Which of 12 films that contain strontium has an ionisation energy of 7.178 eV, within 0.090 eV? The ionisation energy is calculated for one candidate at a time with PBEsol in VASP.

Values of the band gap are already available for all candidates from earlier calculations and are summarized in the following table.

| candidate | crystal structure | film | band gap (eV) |
|---|---|---|---|
| Sr2ZrHfN4(010) | C2/m | 5.0 Å | 0.18 |
| BaSrHgAs2(11-20) | P3m1 | 6.9 Å | 0.96 |
| SrSnS3(010) | Pnma | 7.7 Å | 1.08 |
| Sr3GaN3(0001) | P6_3/m | 10.7 Å | 0.70 |
| Sr4H7Cl(001) | – | 14 Å, Cl at the surface | 3.07 |
| SrCaO4(100) | I422 | 4.9 Å | 2.34 |
| SrTe(110) | rock salt | 7.0 Å | 0.97 |
| Sr2MgWO6(100) | I4/m | 8.3 Å | 1.84 |
| SrTiO3(100) | I4/mcm | 5.5 Å | 3.13 |
| BaSrHf2O6(100) | I-42m | 11.6 Å | 3.72 |
| SrZn2P2(11-20) | P-3m1 | 8.1 Å | 1.19 |
| SrF2(001) | Pnma | 14.8 Å | 6.22 |

The choice of the next candidate follows a tendency seen in earlier results for films that contain strontium, where a larger band gap mostly goes with a higher ionisation energy.

A first calculation for SrCaO4(100) yields 4.055 eV. The result lies below the target. Moving to a larger band gap, we calculate SrF2(001) (band gap 6.22 eV) and find 7.227 eV. This crystal matches the target of 7.178 eV within the tolerance and is the one that was looked for.